Which of 11 crystals of space group P4/mmm has a maximum zone-centre phonon frequency without LO shift of 226.9 cm⁻¹, within 30.0 cm⁻¹? The maximum zone-centre phonon frequency without LO shift is determined for one candidate at a time with the unnamed code using r2SCAN. The following table records the mean atomic mass, already known for every candidate.

```
candidate  mean atomic mass (u)
GaInTe2                  109.94
Al2NiCu                   44.05
GaInSe2                   85.62
ZnIn2SiO6                 41.91
BaYSe2F                   80.64
YAlN2                     35.98
HfV3N4                    48.42
GaInS2                    62.17
Y2Sc5GaN8                 36.52
Mg2AsH                    31.13
TiNb3                     81.65
```

Earlier results for crystals of space group P4/mmm show that those with a higher mean atomic mass mostly have a lower maximum zone-centre phonon frequency without LO shift, and this trend guided the choice of candidates.

The first candidate is YAlN2, whose maximum zone-centre phonon frequency without LO shift comes out as 627.7 cm⁻¹.

The value lies above the target, which points to a candidate whose mean atomic mass is higher. For BaYSe2F, with 80.64 u, the result is 423.3 cm⁻¹.

Too high a result leads next to GaInSe2, whose mean atomic mass of 85.62 u is higher, and the calculation gives 154.7 cm⁻¹.

Drawing a straight line through the two most recent results places the target at a mean atomic mass of roughly 84.28 u, which leads to TiNb3 (81.65 u) and a result of 230.0 cm⁻¹.

This crystal is therefore the one that was sought, and the search ended there.